For MgO (P6_3/mmc), the pressure is changed until the density is 3.107 g/cm³, within 0.020 g/cm³. All runs are done with PBEsol in the unnamed plane-wave code. Only the values 0, 4, 8, 12 and 16 GPa can be sampled in the calculations.

The search begins at 12 GPa, which gives 3.265 g/cm³. The last value was too high. It is known that pressure raises the density. This points to 8 GPa as the next setting. The run gave 3.189 g/cm³.

A straight line through the last two runs reaches the target at about 3.7 GPa. The nearest available setting is 4 GPa, which gives 3.107 g/cm³. The value is within the tolerance. No further runs are needed. The search took three runs.